Search over the strain along [111] under uniaxial stress for a target density of HfW2 (cubic Laves)

For HfW2 (cubic Laves), the strain along [111] under uniaxial stress giving a density of 16.98 g/cm³ (within 0.01 g/cm³) is determined by a series of PBEsol runs in the unnamed plane-wave code. Calculations are available for -1, -0.5, 0, +0.5 and +1 % only.

Starting at +1 %, a value of 16.85 g/cm³ is obtained. So far the value is too low. +0.5 % is tried next, since stretching a crystal usually lowers its density. It gives 16.88 g/cm³. From the last two runs, a straight line suggests about -1.17 %. The closest setting available is -1 %, which yields 16.98 g/cm³. This result lies within the tolerance, so no further runs are made.